Using GPAW with RPBE, we calculate the electron affinity of one candidate at a time until one of the 8 films that contain tellurium comes within 0.1 eV of 3.1 eV. The structures used here had already been relaxed with another method, PBE.

The following table gives the band gap for each candidate, as obtained in earlier calculations.

```
candidate	crystal structure	film	band gap (eV)
AlCuTe2(110)	I-42d	10.8 Å	1.0
Ge2Sn2Te3Se(010)	Cm	10.8 Å	0.7
SnPbTe2(110)	P4/mmm	19.4 Å	0.7
InCuTe2(11-20)	P3m1	6.6 Å	0.5
TeO3(100)	Pnma	13.2 Å	0.3
Ge3TeSeS(010)	Cm	8.0 Å	1.0
MgCd2Te3(11-20)	P3m1	7.0 Å	1.9
Pb2TeSe(11-20)	R-3m	4.5 Å	1.4
```

The search is guided by a trend seen in earlier results for films that contain tellurium, where a larger band gap mostly goes with a smaller electron affinity. For Ge2Sn2Te3Se(010), our first candidate, the calculation gives 3.8 eV. Since we are above the target, we move to a larger band gap. The candidate is AlCuTe2(110) (1.0 eV), and it gives 4.0 eV. With AlCuTe2(110), the result moved away from the target although the band gap pointed the other way. We take this into account and go on. To bring the result down, we pick a crystal with a larger band gap, namely Pb2TeSe(11-20) at 1.4 eV. The calculation gives 3.1 eV. This result agrees with 3.1 eV within the tolerance, and the search ends with this crystal after three runs.